The strain along [100] under uniaxial stress at which NiCu2Sn (Pm) attains a prescribed transverse strain

We search for the strain along [100] under uniaxial stress that gives NiCu2Sn (Pm) a transverse strain of -0.174 % within 0.040 %. The transverse strain is calculated with MACE-MPA-0 in MACE 0.3.16. Only the settings -1, -0.5, +0.5 and +1 % are available for calculation.

A first calculation at -1 % gives 0.358 %. The last result was too high. The relevant physical fact is that a crystal that is stretched in one direction usually shrinks across it. Accordingly, -0.5 % was chosen next. This run gave 0.177 %. A linear estimate gives about +0.47 %. The nearest setting that can be used is +0.5 %. It gives -0.174 %. The target is met within the tolerance. The search ends with this run.